Which of the crystals that contain indium has the band gap we want

The question is which of 14 crystals that contain indium reaches a band gap of 0.49 eV, give or take 0.02 eV. Each candidate gets its own LDA calculation in FLEUR MaX-R8.1. All structures had already been relaxed with r2SCAN+D3(BJ) before these calculations.

What we do know up front is the mean atomic mass of every candidate:

| candidate | mean atomic mass (u) |
|---|---|
| GaInSeS (R3m) | 73.89 |
| InSe (P-6m2) | 96.90 |
| TaInSe4 (P-6m2) | 101.94 |
| InTe (R3m) | 121.21 |
| In2SeS (P-6m2) | 85.17 |
| In2Te3 (R-3m) | 122.49 |
| InTe (P6_3/mmc) | 121.21 |
| InSe (R3m) | 96.90 |
| InS (P-6m2) | 73.44 |
| In4Se3S (P-3m1) | 91.03 |
| InSbS (C2/m) | 89.55 |
| ZnIn2S4 (R3m) | 60.47 |
| In2SeS (R3m) | 85.17 |
| InAuO2 (P4/mmm) | 85.95 |

So to pick the next candidate, we lean on what earlier results show for crystals that contain indium: those with a higher mean atomic mass mostly have a smaller band gap.

We start with InSe (R3m), and its band gap comes out at 0.18 eV.

Too low. Next is InS, whose mean atomic mass is lower at 73.44 u, and it gives 0.58 eV.

Fitting a straight line through the last two results, we'd want a mean atomic mass of roughly 78.72 u. GaInSeS comes closest among the rest at 73.89 u. It gives 0.50 eV.

So this is the crystal we were looking for.